This search covers 11 crystals of space group Cm. The aim is a volume per atom of 11.46 Å³, with a tolerance of 0.20 Å³, and the volume per atom is computed with PBE+U in VASP for one candidate at a time. The mean atomic mass is already known for each candidate and is listed in the table below.

```
candidate	mean atomic mass (u)
Li4Ti5Fe3O16	24.66
Ca9EuZn5As10	63.55
NaV3Ni2O8	30.09
KFeSn3O8	44.54
Nb4Mn3O13	37.22
VCo2AsO7	32.34
KAl8Fe3O17	23.95
Sr3Ni2O5	46.02
Nb2NiPb3O9	67.34
Li5VO4F	15.33
Nb2MnO7	35.27
```

A useful guide comes from earlier results for crystals of space group Cm: where the mean atomic mass is higher, the volume per atom is mostly larger as well. For the first candidate, Nb2MnO7, the result is 13.61 Å³. Since the value is too high, we picked KAl8Fe3O17, which has a lower mean atomic mass of 23.95 u. The result is 11.50 Å³. This crystal is the one we were looking for, so the search stops here.